**Strain along [001] under uniaxial stress as a route to a target transverse strain in Ca4Bi2O (I4/mmm)**

For Ca4Bi2O (I4/mmm), the aim is a transverse strain of -0.519 %, within 0.060 %, and the strain along [001] under uniaxial stress needed for it is sought through calculations with PBE+D3(BJ) in CP2K. Runs could be performed at -3, -1.5, +1.5 and +3 % and at no other settings.

Starting at -3 %, the value obtained is 0.632 %. Here the value was too high, and a crystal that is stretched in one direction usually shrinks across it. The next setting chosen on that basis was -1.5 %, giving 0.303 %. Although the last step moved in the right direction, it fell short, and a run further on at +1.5 % gives -0.281 %. A straight line through the last two runs reaches the target at about +2.7 %. The nearest available setting is +3 %, which gives -0.539 %. That result is within the tolerance, and no further runs were needed.